# Finding the biaxial strain in the (001) plane that gives Cu3Au (Cu3Au type) a chosen density

The task: find the biaxial strain in the (001) plane at which Cu3Au (Cu3Au type) has a density of 12.50 g/cm³, within 0.01 g/cm³. We calculate with PBEsol in the unnamed code. We treat the settings as a discrete list: 0, +1.2, +2.4 and +3.6 %. A run at any value outside this list is not possible.

We begin at +3.6 %, which gives 12.32 g/cm³. The value so far is too low. Since stretching a crystal usually lowers its density, we move to +1.2 %, which gives 12.49 g/cm³. The run at +1.2 % yields 12.49 g/cm³ and so meets the target of 12.50 g/cm³.